## Selecting a crystal from crystals that contain indium by its band gap

Among 9 crystals that contain indium, a crystal with a band gap of 0.705 eV is sought, with a tolerance of 0.070 eV. Each candidate is calculated in turn, using r2SCAN in GPAW 26.7.0. For all candidates, the mean atomic mass is known in advance. It is listed in the following table.

| candidate | structure | mean atomic mass (u) |
|---|---|---|
| Al7InN8 | Cmmm | 26 |
| AlInAsP | Pmm2 | 62 |
| AlIn5As4N2 | Pmm2 | 77 |
| AlIn5P6 | Cm | 66 |
| YAl2InAs4 | P4/mmm | 70 |
| Y2Sc4Al3InN10 | C2/m | 35 |
| LuScIn2N4 | Cm | 63 |
| InS | Pnnm | 73 |
| AlGa2In2As5 | Cm | 77 |

Earlier results for crystals that contain indium show that those with a higher mean atomic mass mostly have a smaller band gap. This guides the choice of candidates.

1. The search starts with AlIn5P6, which gives 1.367 eV.
2. Since the result is too high, AlGa2In2As5 is chosen next for its higher mean atomic mass of 77 u. It yields 0.708 eV.

The target was 0.705 eV, and this result lies within the tolerance. This crystal is therefore the one that was sought.